Controlling the volume per atom of WMoO5 (Amm2) by biaxial strain in the (001) plane

At what biaxial strain in the (001) plane does the volume per atom of WMoO5 (Amm2) reach 13.27 Å³ within 0.03 Å³? Runs with LDA in SIESTA 5.4.2 settle this. Calculations are available only at 0, +1.2, +2.4 and +3.6 %, so the answer must be chosen from these settings.

A first calculation at 0 % yields 12.82 Å³. The value so far is too low. Since stretching a crystal usually gives it more volume, the next run uses +1.2 %, which gives 13.05 Å³.

A linear estimate from the last two results puts the target at about +2.3 %, so the run is made at +2.4 %, the closest setting available, and gives 13.28 Å³. The target is reached at +2.4 %, where the value is 13.28 Å³. In all, three runs were needed.

The table that follows gives each run in turn, from first to last.

```
strain (%)  volume per atom (Å³)
0                          12.82
1.2                        13.05
2.4                        13.28
```